Among 12 films with (100) faces, which one has a work function of 4.5 eV to within 0.1 eV? I find out by calculating candidates one by one with PBE, in VASP.

Earlier calculations give the following values of mean nearest-neighbour distance for the candidates.

| candidate | crystal structure | film | mean nearest-neighbour distance (Å) |
|---|---|---|---|
| PdBi2(100) | I4/mmm | 8.4 Å | 2.89 |
| RuWO4(100) | Cmmm | 13.6 Å | 1.93 |
| VMnO4(100) | – | 10 Å, O at the surface | 1.85 |
| TiSi2(100) | Fddd | 4.8 Å | 2.46 |
| Ir2SiGe(100) | P2_1 | 4.8 Å | 2.47 |
| TiPt(100) | Pmma | 4.6 Å | 2.63 |
| PtIrO4(100) | P-42_1m | 4.6 Å | 1.95 |
| TaNbP2(100) | Imm2 | 6.7 Å | 2.46 |
| LiNi2AgP2(100) | – | 8 Å, Ag at the surface | 2.31 |
| IrO2(100) | – | 11 Å, O at the surface | 1.98 |
| FeCoNi(100) | I4mm | 6.2 Å | 2.40 |
| NiRuSi2(100) | P2_1 | 4.6 Å | 2.37 |

In earlier results for films with (100) faces, crystals with a larger mean nearest-neighbour distance mostly had a smaller work function. I rely on this when picking the next candidate.

IrO2(100) comes first and gives 6.1 eV. To bring the value down I take Ir2SiGe(100), whose mean nearest-neighbour distance of 2.47 Å is larger. It yields 4.7 eV. Too high. I therefore pick TiPt(100), whose mean nearest-neighbour distance is larger at 2.63 Å, and obtain 4.5 eV. So this is the crystal the search was meant to find.